Using VASP 6.6.1 and PBEsol, we sought the biaxial strain in the (001) plane at which the minimum direct gap of SrTa2Bi2O9 (I4/mmm) comes to 2.445 eV, with a tolerance of 0.010 eV. The calculations are limited to -3, -2, -1 and 0 %.

The first run, at 0 %, gives 2.570 eV. Since the first run was already at an end of the range and came out too high, all remaining settings lie on one side. -2 % is next and gives 2.451 eV. This lies close enough to the target of 2.445 eV, and the search is complete after two runs.